At which isotropic strain does Ta (bcc) reach a pressure of -4 GPa, within 1 GPa? This is answered with LDA calculations in the unnamed plane-wave code. Only the settings -3, -2.5, -2, -1.5, -1, -0.5, +0.5, +1, +1.5, +2, +2.5 and +3 % are available for calculation.

Run 1 is at +1 % and gives -6 GPa. The search has so far given a value that is too low. We used the fact that compressing the lattice raises the pressure to choose the next setting. That setting is -1 %. The result is 7 GPa. A straight line through the last two runs reaches the target at about +0.69 %. The nearest available setting is +0.5 %, which gives -3 GPa. This result matches the target of -4 GPa within the tolerance. The search ends here, after three runs.

The runs described above are summarized below in the order in which they were performed.

| strain (%) | pressure (GPa) |
|---|---|
| 1 | -6 |
| -1 | 7 |
| 0.5 | -3 |